The target was an ionisation energy of 5.278 eV for Sb2Te2Se (single layer), within 0.020 eV, reached by varying the biaxial strain in its plane. The calculations used r2SCAN in the unnamed plane-wave code. Runs were possible only at 0, +1.2, +2.4 and +4.8 %.

At 0 %, the first run gave 5.126 eV.

The search opened at an extreme setting. The value there was under the target, so the next run moved inward to +2.4 %, which yielded 5.288 eV.

This was close enough to 5.278 eV to end the search. In total it took two runs.